This search finds the pressure for which LuYAl2O6 (P4/mmm) reaches a lattice parameter a of 3.640 Å, with a tolerance of 0.004 Å. Runs use r2SCAN in VASP. Runs are possible only at 0, 4, 8 and 16 GPa.

A first calculation at 0 GPa yields 3.660 Å.
The value is too high. Since pressure usually shortens the lattice parameters, the next run uses 4 GPa, which gives 3.640 Å.
This is close enough to 3.640 Å. The search is complete.